**The density of SiGe (wurtzite) as a function of biaxial strain in the (0001) plane: locating a target value**

At what biaxial strain in the (0001) plane does the density of SiGe (wurtzite) reach 3.83 g/cm³, to within 0.01 g/cm³? We answer this with PBEsol calculations in GPAW. Calculations are available only at 0, +1.2, +2.4 and +3.6 %, so the answer has to be one of these settings.

We begin at 0 % and obtain 3.90 g/cm³.

Because stretching a crystal usually lowers its density and the current value is too high, the search moves to +1.2 %. The result there is 3.83 g/cm³.

The result is therefore acceptable and no further runs are needed.